We want a crystal with a bulk modulus of 113 GPa, to within 3 GPa, from a list of 11 crystals of space group R3. The calculations, with SevenNet-l3i5 in SevenNet, go one candidate at a time. Previous calculations have established the volume per atom of every candidate. These values are collected in the following table.

\begin{tabular}{lr}
\hline
candidate & volume per atom (Å³) \\
\hline
Fe2BiSbO6 & 12.3 \\
TiFe2BiO6 & 12.2 \\
Lu2ScAlO6 & 11.9 \\
La2ScAlO6 & 13.6 \\
TiAl2GaO6 & 9.6 \\
SrCa3Sc2Ru2O12 & 12.6 \\
Ni8Si7Ge & 11.7 \\
Li2ZnCdF6 & 11.8 \\
NaNb2AgO6 & 12.7 \\
ScTiGa2O6 & 10.8 \\
YGa2InO6 & 12.0 \\
\hline
\end{tabular}

In earlier results for crystals of space group R3, the volume per atom and the bulk modulus have mostly moved in opposite directions, so that a larger volume per atom meant a lower bulk modulus. The search follows this trend. Starting with YGa2InO6, we find a bulk modulus of 165 GPa. Too high, so we move to a larger volume per atom. The choice is La2ScAlO6, whose volume per atom is 13.6 Å³, and its result is 112 GPa. That result lies within the tolerance, which makes this crystal the one being sought. The search ends after two runs.